Out of 12 crystals that contain magnesium, we look for one with a volume per atom of 9.028 Å³, within 0.800 Å³, and compute the volume per atom one candidate at a time with PET-OMat-S in UPET 0.3.1.

For each candidate, the mean atomic mass is already known. Here it is:

\begin{tabular}{lrr}
\hline
candidate & structure & mean atomic mass (u) \\
\hline
Mg2Zn2TeSe3 & R3m & 68 \\
MgZnTe2 & R3m & 86 \\
MgHf4ZnI2N6 & I4/mmm & 82 \\
CaMgSi & Pnma & 31 \\
MgW & Cmmm & 104 \\
Mg2Hg6Te6SeS & R3m & 133 \\
SrEuMg4Sb4 & P2/m & 82 \\
Mg2In3Ag3 & P-6m2 & 90 \\
Mg2ZnN2 & P-3m1 & 28 \\
MgVN2 & P6\_3/mmc & 26 \\
MgZn & Fd-3m & 45 \\
MgMnAs2 & R3m & 57 \\
\hline
\end{tabular}

For crystals that contain magnesium, earlier results tell us something useful: when the mean atomic mass is higher, the volume per atom is mostly larger too. So we let the mean atomic mass steer the search.

1. The first candidate is MgMnAs2, which gives 24.036 Å³.
2. That lands too high. We choose MgVN2, which has a lower mean atomic mass of 26 u, and get 9.233 Å³.

This crystal fits 9.028 Å³, and the search ends here after two runs.